Which of 13 crystals of space group P-3m1 has a shear modulus of 29.2 GPa, within 4.0 GPa? To answer this, candidates are calculated one after another using PET-OMat-S in UPET. The candidates and their formation energy, as obtained in earlier calculations, are tabulated below.

```
candidate    formation energy (eV/atom)
Sc5RuN6                           -1.57
Hf3Al2W3C4                        -0.46
FeHgSb2                            0.15
TiMnP2                            -0.85
Ga2PbH2                            0.21
Ti2NbVCr2N6                       -1.06
YAl2SiGe                          -0.40
Ti3Al2W3C4                        -0.50
PdPtSn2                           -0.56
Ca3SeS2                           -2.11
YCd2Si2                           -0.18
Co2PdSi6                          -0.38
Zr3Al2W3C4                        -0.43
```

Previous results show a tendency, within crystals of space group P-3m1, for a higher formation energy to go with a lower shear modulus. This informs the order in which candidates are examined.

First to be calculated is YAl2SiGe, with a shear modulus of 40.4 GPa. With the value above the target, a candidate with a higher formation energy is needed, and YCd2Si2 (-0.18 eV/atom) gives 29.8 GPa. This meets the target of 29.2 GPa to within tolerance, and the search among the crystals ends.